Task: find which of 11 crystals of space group Pm has an effective electron mass of 0.34 mₑ, within 0.03 mₑ. Effective electron mass is calculated one candidate at a time with PBE in SIESTA. Structural relaxation was done separately, with PBEsol, before these runs. The candidates and their band gaps, from earlier calculations:

```
candidate    band gap (eV)
BaZr2PbO6            3.344
Y2GaBN4              1.758
HfSi2GeO8            1.839
Al5GaSb3As3          0.671
Mg2Zn2Te3S           0.836
YScAl4N6             1.273
YAlGa2N4             1.765
SiGeSnN4             1.626
YAl2Ga4InN8          1.571
BaHf2PbO6            3.726
BaTi2PbO6            1.926
```

For crystals of space group Pm, earlier results link a larger band gap to a larger effective electron mass in most cases. This trend guides which candidate comes next.

Starting with Y2GaBN4, the calculated effective electron mass is 1.01 mₑ.

To bring the value down, Al5GaSb3As3 (band gap 0.671 eV, so smaller) is tried: 0.11 mₑ.

Linear estimate: band gap near 0.949 eV. The nearest remaining candidate, Mg2Zn2Te3S at 0.836 eV, gives 0.15 mₑ.

The result is below target. Next is YScAl4N6, with a larger band gap of 1.273 eV, giving 0.33 mₑ.

With this result inside the tolerance, this crystal is the answer. The search ends.